Finding the biaxial strain in the (11-20) plane that gives Mg3FeS8 (R-3) a set mean nearest-neighbour distance

The question is which biaxial strain in the (11-20) plane brings the mean nearest-neighbour distance of Mg3FeS8 (R-3) to 2.2142 Å, within 0.0010 Å. Each run uses PET-OMat-S in UPET. The search is limited to runs at -4.5, -3, -1.5 and 0 %.

A first calculation at -1.5 % yields 2.2324 Å. So far the result is too high, and stretching a crystal usually moves its atoms apart. The search therefore moves to -4.5 %: 2.2143 Å. This is within tolerance of the target, 2.2142 Å, and the search ends after two runs.